## Finding the biaxial strain in the (0001) plane that sets the effective hole mass of CsPt2Se3 (R-3m)

We ask at which biaxial strain in the (0001) plane the effective hole mass of CsPt2Se3 (R-3m) reaches 1.04 mₑ, within 0.01 mₑ. PBE calculations in GPAW answer this. Calculations are available only at -0.5, 0, +0.5 and +1 %.

A first run at 0 % yields 1.13 mₑ.

Too high so far. With one run, the way is unclear. We test −0.5 %, which gives 1.26 mₑ.

A straight line through the last two points meets the target near +0.35 %. We take +0.5 %, the nearest setting, which gives 1.05 mₑ.

The target is reached within the tolerance. In total, three runs were made.